Selecting one of the crystals that contain aluminium by its band gap

Among 15 crystals that contain aluminium, we look for one with a band gap of 0.632 eV ± 0.100 eV. Candidates are calculated one by one with WC in FLEUR MaX-R8.1. The calculations start from structures that had already been relaxed with PBE. The following table gives the mean atomic mass, already known, for each candidate.

<table>
<tr><th>candidate</th><th>mean atomic mass (u)</th></tr>
<tr><td>AlC (P6_3/mmc)</td><td>19.5</td></tr>
<tr><td>ScAlN2 (P3m1)</td><td>25.0</td></tr>
<tr><td>AlInO3 (I4/mcm)</td><td>38.0</td></tr>
<tr><td>Al5Cd (P2/m)</td><td>41.2</td></tr>
<tr><td>Y3Al2 (P4_2/mnm)</td><td>64.1</td></tr>
<tr><td>Al2NiAgRu (I4mm)</td><td>64.3</td></tr>
<tr><td>Al2O3 (C2/m)</td><td>20.4</td></tr>
<tr><td>Ga3AlN4 (P3m1)</td><td>36.5</td></tr>
<tr><td>CaLuAl4Ge4 (P2/m)</td><td>61.3</td></tr>
<tr><td>Ti4Al7Co (Pmmm)</td><td>36.6</td></tr>
<tr><td>ScAl6Cu6 (Immm)</td><td>45.2</td></tr>
<tr><td>Al3BAs2P2 (Pmm2)</td><td>37.9</td></tr>
<tr><td>LaAl2BiO6 (R32)</td><td>49.8</td></tr>
<tr><td>GaAlN2 (P-6m2)</td><td>31.2</td></tr>
<tr><td>ScAl2Ga2N5 (P1)</td><td>30.8</td></tr>
</table>

Earlier results for crystals that contain aluminium show that those with a higher mean atomic mass mostly have a smaller band gap. This guides the choice. The search starts with Al2NiAgRu, which yields 0.000 eV. Since the value falls short of the target, we pick CaLuAl4Ge4, with a lower mean atomic mass of 61.3 u. Its result is 0.000 eV. The value is too low. Moving to a lower mean atomic mass, we take ScAl6Cu6, whose mean atomic mass is 45.2 u, and obtain 0.000 eV. The last result is below the target, so AlInO3 follows, whose mean atomic mass of 38.0 u is lower. It yields 0.704 eV. That matches the target of 0.632 eV, and the search among the crystals stops here.